LaB2C2 (P4/mbm): strain along [110] under uniaxial stress required for a specified volume per atom

For LaB2C2 (P4/mbm), the strain along [110] under uniaxial stress is varied until the volume per atom reaches 11.485 Å³ within 0.004 Å³. All runs use PET-OMAD-S in UPET 0.3.1. Runs are available only at the following settings: 0, +0.5, +1 and +1.5 %.

The initial run is made at 0 % and gives 11.446 Å³.

+1 % is chosen next because the value is too low and stretching a crystal usually gives it more volume. The calculation returns 11.528 Å³.

From the last two runs, a linear estimate places the target at about +0.48 %. At +0.5 %, the nearest setting available, the result is 11.488 Å³.

The result matches the target 11.485 Å³ within the tolerance, so no further runs are needed.